The task is to find, among 13 single layers, one whose electron affinity is 3.152 eV to within 0.100 eV. Each candidate is calculated in turn with PBE0@PBE in GPAW 26.7.0. The crystal structures were relaxed beforehand with a different method, PBE.

For each candidate, the band gap is known from previous calculations. We list these values first.

| candidate | band gap (eV) |
|---|---|
| MgPbO2 | 4.01 |
| AlGa2Se2S | 3.64 |
| GaN | 4.17 |
| BiSb3Te2Se4 | 1.89 |
| Bi2As4Te3Se6 | 1.73 |
| BiSbI6 | 3.62 |
| Hf3TeS5 | 2.42 |
| Sb2Te3 | 1.79 |
| BN | 6.34 |
| WMoS4 | 2.97 |
| Ga3SbTe6 | 1.27 |
| AlN | 4.78 |
| CdI2 | 4.12 |

The search is guided by a trend seen in earlier results for single layers, where a larger band gap mostly goes with a smaller electron affinity.

Our first calculation is for Ga3SbTe6, with a result of 4.176 eV.

Too high. We therefore choose Hf3TeS5, with a larger band gap of 2.42 eV, and obtain 4.230 eV.

Here the rule of thumb fails: Hf3TeS5 takes us further from the target. The band gap alone does not decide the result, but we continue. To bring the result down, we pick a crystal with a larger band gap, namely BiSbI6 at 3.62 eV. The calculation gives 3.524 eV.

Drawing a straight line through the two latest results, we expect the target at a band gap of about 4.25 eV. We take GaN, at 4.17 eV, and obtain 2.421 eV.

From the last two results, a straight line suggests a band gap of roughly 3.81 eV. Among the candidates still open, AlGa2Se2S is closest with 3.64 eV. It gives 3.177 eV.

So this crystal fits the target within the tolerance, and we stop here.